# Dependence of the density of ZnSiO3 (Ibam) on share of Zn replaced by Mg

Target: a density of 2.58 g/cm³ for ZnSiO3 (Ibam), to within 0.05 g/cm³. Variable: share of Zn replaced by Mg. Calculations: SevenNet-0, SevenNet 0.13.0. Calculations are available only at 0, 25, 50, 75 and 100 %.

An initial calculation at 25 % gives 3.02 g/cm³. The result lies above the target. To find out which way the value moves, a run at 75 % is made, giving 2.56 g/cm³. This is within the tolerance of the target, and the search ends.